**Finding the strain along [100] under uniaxial stress that gives NbAl2Ni9 (P4/mmm) a chosen volume per atom**

We want to know at which strain along [100] under uniaxial stress the volume per atom of NbAl2Ni9 (P4/mmm) reaches 11.187 Å³, within 0.005 Å³. We answer this with PBEsol calculations in VASP 6.6.1. Runs are available at -1.5, -0.75, 0, +0.75 and +1.5 % and at no other settings.

We begin at 0 % and obtain 11.207 Å³. The value obtained so far is too high. Since stretching a crystal usually gives it more volume, the next run uses −1.5 %, which gives 11.164 Å³. From the last two results, a linear estimate places the target at roughly −0.70 %. The run at −0.75 %, the nearest available setting, yields 11.184 Å³. This is within the tolerance, so the search is complete.